Using r2SCAN in VASP, we calculate the density of states near the Fermi level of 11 crystals that contain cerium one at a time until we find one at 1.86 states/eV per atom, within 0.06 states/eV per atom. We did not relax the structures with the same method. They had been relaxed with PBEsol before these calculations. For each candidate we already know the mean atomic mass, as shown below.

```
candidate   structure  mean atomic mass (u)
Ce3Ga      Cu3Au type                122.52
CeCuSn         P6_3mc                107.46
Ce3Tl      Cu3Au type                156.19
Ce3In      Cu3Au type                133.80
CeTe        rock salt                133.86
CeLuMgGe2        Cmmm                 96.93
LaCeH4           R-3m                 47.18
Ce3Sn      Cu3Au type                134.77
CeIr3B          Pm-3m                145.52
CeAlSn         I4_1md                 95.27
CeAlSi         I4_1md                 65.06
```

A useful guide comes from earlier results for crystals that contain cerium: where the mean atomic mass is higher, the density of states near the Fermi level is mostly higher as well. A first run for CeCuSn yields 1.53 states/eV per atom. The result is below the target, which points to a crystal with a higher mean atomic mass. Next is Ce3Ga (122.52 u), giving 1.78 states/eV per atom. A straight line through the last two results puts the target at a mean atomic mass of about 127.34 u. Of the remaining candidates, Ce3In (133.80 u) comes nearest, and it gives 1.71 states/eV per atom. Against the rule of thumb, Ce3In takes us further from the target. Clearly the mean atomic mass is not the only factor. Since the value is too low, we picked Ce3Sn, which has a higher mean atomic mass of 134.77 u. The result is 1.88 states/eV per atom. The result lies close enough to 1.86 states/eV per atom, which makes this crystal the one we wanted. The search ended after four runs.